# Which of the crystals of 5 elements comes closest to a target formation energy?

Calculations with r2SCAN in VASP, one candidate at a time, are used to find which of 14 crystals of 5 elements has a formation energy of -2.1377 eV/atom, within 0.1000 eV/atom.

We start from known values. The mean nearest-neighbour distance of each candidate has been calculated before, and the table shows the results.

```
candidate       structure  mean nearest-neighbour distance (Å)
Al2GaInSb2P2           Cm                                 2.51
Cu2HgSiTe3Se           Cc                                 2.50
TaAlSiGeO8          I-4m2                                 1.73
KNa2TaNb2O9            Pm                                 2.04
In2CuAgTe2Se2          C2                                 2.56
Ba2SrCaTi4O12        I4mm                                 2.08
Al8In2Sb4AsP5          Cm                                 2.46
Mg3ScAl3In2O12         Cm                                 1.93
NaSc2AgTe2Se2      P4/mmm                                 2.86
ZrHf2TiC2N2          P3m1                                 2.25
Ga2In2SbAsP2           Cm                                 2.47
TaNbWMoAs8             Cm                                 2.58
SrNiWPbO6           F-43m                                 2.11
HfAl2Cu2SnO8         Imm2                                 1.96
```

Earlier calculations on crystals of 5 elements show that the formation energy mostly increases with the mean nearest-neighbour distance. This rule, which we apply only to crystals of 5 elements, guides the choice. A calculation for Al2GaInSb2P2 comes first and yields -0.3071 eV/atom. Since the value is too high, we look for a smaller mean nearest-neighbour distance. KNa2TaNb2O9, at 2.04 Å, gives -2.8337 eV/atom. The linear estimate from the last two results is a mean nearest-neighbour distance of about 2.17 Å. We take SrNiWPbO6, whose mean nearest-neighbour distance of 2.11 Å is nearest, and obtain -2.1880 eV/atom. We have found the crystal we were looking for, which ends the search.